Finding the biaxial strain in the (001) plane at which Si7Ge (P-4m2) reaches the wanted mean nearest-neighbour distance

My goal was a mean nearest-neighbour distance of 2.351 Å for Si7Ge (P-4m2), within 0.001 Å, by adjusting the biaxial strain in the (001) plane. I did the calculations in LAMMPS at the Tersoff level. Runs are possible only at -3, -2, -1 and 0 %.

At 0 %, the first result was 2.359 Å.

The value so far was too high. Since stretching a crystal usually moves its atoms apart, I knew which side to go to, and the next run at −1 % gave 2.352 Å. This is close enough to 2.351 Å, and the search ended with that run.